The aim is to find, among 8 crystals of space group R-3m, one with a Young's modulus of 249 GPa (tolerance 7 GPa). Candidates are calculated one by one using MACE-MPA-0 in MACE. The candidates and their mean nearest-neighbour distances, as obtained in earlier calculations, are as follows:

```json
[
  {"candidate": "CaLi4ZnSn2", "mean nearest-neighbour distance (Å)": 2.8028},
  {"candidate": "Nb4AlN5", "mean nearest-neighbour distance (Å)": 2.1565},
  {"candidate": "Ge2SeS", "mean nearest-neighbour distance (Å)": 2.7597},
  {"candidate": "ZrHf2Nb2N5", "mean nearest-neighbour distance (Å)": 2.2366},
  {"candidate": "LuSiO", "mean nearest-neighbour distance (Å)": 2.2464},
  {"candidate": "Co3Pd", "mean nearest-neighbour distance (Å)": 2.4953},
  {"candidate": "Ni2SeS", "mean nearest-neighbour distance (Å)": 2.3852},
  {"candidate": "AlAuS2", "mean nearest-neighbour distance (Å)": 2.3632}
]
```

For crystals of space group R-3m, earlier results link a larger mean nearest-neighbour distance to a lower Young's modulus in most cases, so candidates were chosen with this in mind. Starting with LuSiO, the calculated Young's modulus is 200 GPa. As the result falls short of the target, the next candidate has a smaller mean nearest-neighbour distance. Nb4AlN5 (2.1565 Å) yields 252 GPa. The search ends with this crystal, whose result is within the tolerance.